### Finding the share of Pt replaced by Pd that gives Pt2SiGe (Pmc2_1) a set density

Find, with PBE in CP2K 2026.2, the share of Pt replaced by Pd that gives Pt2SiGe (Pmc2_1) a density of 9.4 g/cm³ within 0.2 g/cm³. Runs are possible only at 0, 25, 50, 75 and 100 %.

First, at 0 %, the result is 12.6 g/cm³. With the extreme setting the value is too high, which leaves settings on one side only. 25 % comes next and gives 11.5 g/cm³. Drawing a straight line through the last two results gives roughly 73 %. The closest setting, 75 %, yields 9.3 g/cm³. This lies within the tolerance. Done after three runs.